Screening crystals that contain gallium by band gap

To find a crystal with a band gap of 0.7 eV (within 0.1 eV) among 10 crystals that contain gallium, I ran rSCAN calculations in GPAW 26.7.0, one candidate after another. The crystal structures themselves come from an earlier relaxation with PBE. For guidance, the table below gives the known mean atomic mass of each candidate.

| candidate | structure | mean atomic mass (u) |
|---|---|---|
| AlGa5N6 | Cm | 38 |
| BaSrGa4 | Pmmm | 84 |
| GaBSbAs | R3m | 69 |
| GaInAsN | Pmm2 | 68 |
| AlGa2As3 | I-4m2 | 65 |
| GaAgAsCl | I2_12_12_1 | 72 |
| AlGaSbAs | R3m | 73 |
| AlGaSbP | I2_12_12_1 | 62 |
| GaInSe2 | I222 | 86 |
| AlGa3Sb4 | P3m1 | 90 |

Earlier results for crystals that contain gallium show that those with a higher mean atomic mass mostly have a smaller band gap, and I used that to guide the choice.

1. The first candidate was BaSrGa4, with a band gap of 0.0 eV.
2. Too low, so I moved to a crystal with a lower mean atomic mass, namely GaAgAsCl (72 u), which gave 0.7 eV.

So the answer is GaAgAsCl, at 0.7 eV, found in two runs.